Using PBEsol in Quantum ESPRESSO, I looked for the biaxial strain in the (0001) plane that brings the density of TaNb2CN2 (P-6m2) to 10.110 g/cm³, to within 0.040 g/cm³. Keep in mind that we can run it at 0, +1.5, +3 and +4.5 %, and at no other setting.

The first run, at 0 %, gave 10.396 g/cm³.

The value so far is too high. Since stretching a crystal usually lowers its density, the next setting belongs on the side that corrects this, so I tried +3 %, which gives 9.882 g/cm³.

Drawing a straight line through the last two results puts the target at roughly +1.7 %. The closest setting I could use was +1.5 %, and it gave 10.133 g/cm³.

That meets the target within the tolerance, so there was no need to go further. In all, the search used three runs.

The table below lists every run from the steps above, in the order they were done.

```
strain (%)  density (g/cm³)
0                    10.396
3                     9.882
1.5                  10.133
```